Which crystal should we pick? The candidates are 9 crystals that contain germanium. The goal is an effective electron mass of 0.15 mₑ, within 0.01 mₑ. We compute the effective electron mass of each candidate separately, with rSCAN in VASP. The structures used here were not relaxed with the same method. They had been relaxed with PBEsol first.

Each candidate's minimum direct gap is known from earlier calculations. The table lists them.

| candidate | minimum direct gap (eV) |
|---|---|
| Ge3Sn3N8 (R-3m) | 0.924 |
| Hf3Ge3N8 (P-6) | 2.080 |
| GePbTeS (R3m) | 0.678 |
| Sr4GeTe4Se (R3m) | 1.306 |
| Si2GeSnO8 (Imm2) | 3.310 |
| ZrTiGe2O6 (Fm-3m) | 2.022 |
| SiGe2SnO8 (Pm) | 2.447 |
| ZnGeN2 (R-3m) | 1.530 |
| Zr3GeO8 (Pmm2) | 2.623 |

For crystals that contain germanium, past results show a trend. When the minimum direct gap is larger, the effective electron mass is mostly larger as well. We let this guide the search.

We start with Sr4GeTe4Se. The result is 0.29 mₑ. Too high, so the next pick has a smaller minimum direct gap. That is GePbTeS, at 0.678 eV, and it comes out at 0.16 mₑ. This crystal meets the target, 0.15 mₑ, and we stop after two runs.